Using BLYP in VASP, we look for the volume per atom that brings the pressure of Bi (bcc) to 5.0 GPa, within 0.4 GPa. Any answer must be taken from the settings that can actually be run, which are 29.251, 31.117, 31.608, 31.739, 34.256, 35.731 and 37.108 Å³.

We start at 34.256 Å³, which gives 0.1 GPa. The current value is too low. It is known that a smaller volume means a higher pressure, so 31.117 Å³ is the sensible next step. The run at 31.117 Å³ gives 5.1 GPa.

That is close enough to the target of 5.0 GPa, and the search stops after two runs. If we interpolate between the runs, exactly 5.0 GPa corresponds to about 31.180 Å³.